To find the biaxial strain in the (100) plane that gives SiO2 (I-42d) a minimum direct gap of 6.330 eV (within 0.020 eV), I ran VASP 6.6.1 with SCAN+rVV10 at several settings. The calculations can only be done at -2.4, -1.2, 0 and +1.2 %, so those are the values to pick from.

At 0 %, the result was 6.463 eV. That is too high. One run doesn't tell which way to go, so I ran a second one at −1.2 %. It gave 6.589 eV. Drawing a straight line through the last two points gives about +1.3 %. The closest I could run was +1.2 %, which gave 6.338 eV. This lies within the tolerance of the target. The search took three runs.